### Searching among crystals that contain aluminium for a chosen effective electron mass

The search here runs through 12 crystals that contain aluminium, looking for an effective electron mass of 0.372 mₑ within 0.040 mₑ. Each candidate is calculated in turn with PBEsol, using Quantum ESPRESSO. Earlier calculations already give the minimum direct gap of each candidate, as the table shows.

\begin{tabular}{lr}
\hline
candidate & minimum direct gap (eV) \\
\hline
SrHfAl2O6 (I-42m) & 3.3 \\
Al2CO (P-4m2) & 1.2 \\
Y3AlIn2N6 (P31m) & 1.0 \\
Al3GaB2P6 (P31m) & 1.3 \\
ZnAl2S4 (spinel) & 2.4 \\
Y2AlIn3N6 (Cm) & 0.6 \\
ScAlO3 (R3c) & 4.9 \\
LiAlPF (P6\_3mc) & 1.6 \\
LiAlTe2 (I-42d) & 2.2 \\
Al4SbAs2P (Amm2) & 0.6 \\
AlN (NiAs type) & 5.1 \\
YAl2Ga2InN6 (Cm) & 1.7 \\
\hline
\end{tabular}

Among crystals that contain aluminium, a larger minimum direct gap has mostly gone together with a larger effective electron mass in earlier results, and that pattern guides the search.

A calculation for Y3AlIn2N6 opens the search and yields 0.161 mₑ. Since the value is below the target, Al3GaB2P6 follows, its minimum direct gap of 1.3 eV being larger. It returns 0.361 mₑ. That matches the target of 0.372 mₑ, so this crystal is the one sought.